## Strain along [110] under uniaxial stress and the uniaxial stress of LiAg7 (Fm-3m)

Target: a uniaxial stress of 1.6 GPa (within 0.2 GPa) for LiAg7 (Fm-3m). The strain along [110] under uniaxial stress is varied and each setting is calculated with LDA in VASP. Calculations are available only at -1.6, -0.8, +0.8 and +1.6 %.

At -0.8 %, the starting point, the result is -1.0 GPa. The last result is too low. As more stretching needs more tensile stress, the next candidate is +0.8 %, whose run gives 0.9 GPa. A straight line through the last two runs reaches the target at about +1.39 %. The nearest available setting, +1.6 %, gives 1.7 GPa. The result meets the target of 1.6 GPa within the tolerance. The search is complete.